Target: a volume per atom of 10.995 Å³ for Mg2ZnSnO4 (I4mm), within 0.030 Å³, set by pressure. Runs use PBEsol in Quantum ESPRESSO. Calculations are available only at 0, 2, 4 and 6 GPa.

Starting at 4 GPa gives 11.198 Å³. The value so far is too high. Since pressure lowers the volume per atom, the next setting is 6 GPa, which gives 11.005 Å³. The target 10.995 Å³ is met within the tolerance, which ends the search after two runs.